The aim is to find which of 12 crystals that contain lanthanum has a formation energy of -2.501 eV/atom, within 0.100 eV/atom. The formation energy is calculated for one candidate at a time, with r2SCAN in the unnamed plane-wave code. For each candidate, the mean nearest-neighbour distance is available from earlier calculations. The table that follows gives these values.

| candidate | structure | mean nearest-neighbour distance (Å) |
|---|---|---|
| LaCuO2 | P6_3/mmc | 1.96 |
| La2Y2O | P4/mmm | 2.69 |
| LaAlO3 | cubic perovskite | 2.05 |
| LaScAl2O6 | R32 | 1.96 |
| LaNi2Si2 | I4/mmm | 2.50 |
| LaTiO3 | cubic perovskite | 2.13 |
| LaYSc8Ga2N12 | C2/m | 2.22 |
| LaBiTe2F2 | P3m1 | 2.73 |
| LaCr2B6 | Immm | 1.99 |
| La3Tl | Cu3Au type | 3.58 |
| Th2LaCd3Ir3 | Amm2 | 2.87 |
| LaYAl2O6 | P4/mmm | 2.02 |

Earlier results for crystals that contain lanthanum point to a relation between mean nearest-neighbour distance and formation energy. A larger mean nearest-neighbour distance mostly comes with a higher formation energy. The search is guided by this relation.

Beginning with LaBiTe2F2, the calculated formation energy is -1.997 eV/atom. Since the result lies above the target, a crystal with a smaller mean nearest-neighbour distance is taken next: LaNi2Si2, at 2.50 Å, which gives -0.778 eV/atom. With LaNi2Si2, the search moved away from the target despite the rule of thumb. The mean nearest-neighbour distance is only part of the picture. Since the result is too high, LaCuO2 is chosen next for its smaller mean nearest-neighbour distance of 1.96 Å. It yields -2.498 eV/atom. The result meets the target of -2.501 eV/atom within the tolerance. This crystal is the one sought, and the search ends after three runs.